Using PBEsol in Quantum ESPRESSO, we searched for the pressure at which NbC (rock salt) has a Fermi velocity of 8.215 ×10⁵ m/s, within 0.005 ×10⁵ m/s. Only 0, 1.5, 3 and 4.5 GPa are available as settings for the runs.

Starting at 0 GPa, we obtain 8.180 ×10⁵ m/s.

The result of the first run was too low. That run used a setting at the end of the range, so only one side was left to search. With 1.5 GPa, the value was 8.212 ×10⁵ m/s. The target was 8.215 ×10⁵ m/s, and this result is within the tolerance. The search ended after two runs.